Which strain along [001] under uniaxial stress gives La3GdPt4Bi4 (P-43m) the wanted mean nearest-neighbour distance?

Here I looked for the strain along [001] under uniaxial stress that gives La3GdPt4Bi4 (P-43m) a mean nearest-neighbour distance of 2.976 Å, allowing a deviation of 0.001 Å. All runs used MACE-MPA-0 in MACE 0.3.16. One thing to be aware of is that the setting cannot be varied freely. Runs are possible at -0.75, 0, +0.75 and +1.5 % and at no other values.

A first run at +1.5 % gives 2.979 Å. The current result is too high, and stretching a crystal usually moves its atoms apart. Putting those two together, the next setting to try was 0 %. It gave 2.973 Å. A straight line through the last two runs reaches the target at about +0.75 %. The nearest setting available is +0.75 %, which gives 2.976 Å. Since this is within the tolerance, the search is finished, with three runs in total.